# Tuning the band gap of AlGaIn2O6 (P-6m2) by pressure

For AlGaIn2O6 (P-6m2), the pressure is sought at which the band gap equals 2.165 eV within 0.010 eV. All runs use WC in FLEUR MaX-R8.1. Relaxed structures served as input, obtained beforehand with LDA. Runs exist for 0, 2, 4 and 8 GPa only.

The search begins at 2 GPa, with a result of 2.093 eV. The result falls short of the target. To find the direction, a second run follows at 8 GPa and yields 2.294 eV.

The last two runs, joined by a straight line, point to roughly 4.1 GPa. 4 GPa is the closest setting available and yields 2.162 eV. That result meets the target of 2.165 eV within the tolerance, so no further runs are needed.